## Tuning the volume per atom of Ge (Ia-3) through the biaxial strain in the (110) plane

The aim of this part of the work was to locate the biaxial strain in the (110) plane for which the volume per atom of Ge (Ia-3) equals 21.33 Å³ within a tolerance of 0.07 Å³. The calculations were carried out with PET-OMat-S in UPET. Since runs are possible only at -1.5, 0, +1.5 and +3 %, the answer is restricted to these values.

An initial calculation at +3 % yields 22.80 Å³. It is known that stretching a crystal usually gives it more volume. As the current result was too high, this pointed to 0 % as the next setting, and the run there gave 21.80 Å³. Drawing a straight line through the last two points suggests that the target is reached at roughly -1.4 %. At the nearest available setting, -1.5 %, the calculation yields 21.37 Å³. The result is thus within the tolerance, and the search concluded after three runs in total.